Goal of this search: a Fermi velocity of 4.745 ×10⁵ m/s for Cr3Mo (Cmmm), with a tolerance of 0.010 ×10⁵ m/s. The setting varied is strain along [010] under uniaxial stress. Calculations use PBEsol in VASP 6.6.1. Only a limited set of settings is available. It consists of 0, +1, +2 and +3 %.

First try: +2 %. This gives 4.711 ×10⁵ m/s. Too low, then. With one run, the direction is not yet clear. We try +3 % next and get 4.602 ×10⁵ m/s. That step went the wrong way. So +1 %, on the other side, comes next. It gives 4.777 ×10⁵ m/s. No setting meets the tolerance. The target of 4.745 ×10⁵ m/s lies between the results for +1 % and +2 %, which are neighbours. Neither is close enough. The closest is +1 %, with 4.777 ×10⁵ m/s. A straight line between the two results reaches the target at about +1.5 %.

All runs so far appear in the next table. They are given in the order in which they were made.

```
strain (%)  mean Fermi velocity (×10⁵ m/s)
2                                    4.711
3                                    4.602
1                                    4.777
```